Which of 11 crystals of space group P6_3/mmc that contain germanium has a mean nearest-neighbour distance of 3.229 Å, within 0.040 Å? We calculate the mean nearest-neighbour distance one candidate at a time with LDA in VASP.

Each candidate's mean atomic mass is given here:

```
candidate	mean atomic mass (u)
Zr2Fe3Ge	70
Tl3Ge	171
Pd2Ge	95
CoGe	66
SiGe	50
GeC	42
Cr2GeC	47
MnFeGe	61
LaRu3SiGe	90
BaGe	105
Fe3Ge	60
```

We use a trend from earlier results for crystals of space group P6_3/mmc that contain germanium: where the mean atomic mass is higher, the mean nearest-neighbour distance is mostly larger.

The search begins with CoGe. The result is 2.273 Å. Below target. Tl3Ge has a higher mean atomic mass, 171 u, and gives 3.229 Å. This is the crystal we wanted. We stop here.